# Target volume per atom search in crystals with the rock-salt structure

Using UPET with PET-OMAD-S, candidates from 11 crystals with the rock-salt structure are calculated one by one until one has a volume per atom of 23.34 Å³ within 0.70 Å³. Each candidate's mean atomic mass is known in advance and listed below.

```
candidate  mean atomic mass (u)
ScN                       29.48
PdSe                      92.70
HgTe                     164.09
ScP                       37.97
TiSb                      84.81
RuSi                      64.58
YZn                       77.14
LaTe                     133.25
RbI                      106.18
SrSe                      83.30
ScAs                      59.94
```

Guiding the choice is a trend from earlier results for crystals with the rock-salt structure: those with a higher mean atomic mass mostly have a larger volume per atom.

1. For RuSi, the first candidate, the volume per atom is 13.97 Å³.
2. That is too low, so a crystal with a higher mean atomic mass is next: RbI, whose mean atomic mass is 106.18 u. It gives 48.52 Å³.
3. From the last two results, a straight line points to a mean atomic mass near 75.86 u. Running YZn, at 77.14 u, gives 24.73 Å³.

Search closed without a match. Based on the results so far and the rule guiding the search, the wanted crystal should have a mean atomic mass between 64.58 u and 77.14 u, but no untried candidate falls in that range. The closest result was that of YZn, at 24.73 Å³.